The mean nearest-neighbour distance of Ni2SiGe (Pmn2_1) was calculated with VASP 6.6.1 at the PBE level for several values of the biaxial strain in the (001) plane, until a value of 2.343 Å was reached within 0.001 Å. Only the settings -1.5, 0, +1.5 and +3 % could be sampled in the calculations.

The search was started at 0 %, where 2.323 Å was found.

The value obtained so far was too low. Since stretching a crystal usually moves its atoms apart, the search moved to +3 %, which gave 2.343 Å. With this value, the target is reproduced within the tolerance, and the search was terminated.